Using r2SCAN+D3(BJ)-ATM in the unnamed plane-wave code, we search for the share of As replaced by Sb at which the mean nearest-neighbour distance of ZnAlAsSe (R3m) equals 2.4431 Å within 0.0040 Å. Calculations can be run at 0, 33.3, 66.7 and 100 % and at no other settings.

Run 1 at 66.7 % gives 2.4695 Å. Too high. One point gives no direction, so the second run is at 33.3 %, giving 2.4453 Å. That lies within tolerance of the target of 2.4431 Å. The search ends after two runs.